Here is the search for a volume per atom of 8.94 Å³, within 0.20 Å³, among 10 crystals of space group Ima2. The volume per atom was calculated for one candidate at a time, with GFN1-xTB in tblite.

For guidance, the table below gives the known mean atomic mass of each candidate.

| candidate | mean atomic mass (u) |
|---|---|
| In2AsP | 84 |
| SiGe5Sn2 | 79 |
| Al3GaSbAs3 | 62 |
| GaAlAs2 | 62 |
| GaAlP2 | 40 |
| Al2AsP | 40 |
| AlInP2 | 51 |
| AlGa2InAsP3 | 56 |
| Al2GaInAsP3 | 51 |
| B2PN | 17 |

For crystals of space group Ima2, previous results suggest that where the mean atomic mass is higher, the volume per atom is mostly larger too. I let that guide the search. For GaAlP2, the first candidate, the volume per atom came out as 21.92 Å³. Too high, so I moved to a crystal with a lower mean atomic mass, namely B2PN (17 u), which gave 8.95 Å³. So this is the crystal in question, and the search ended after two runs.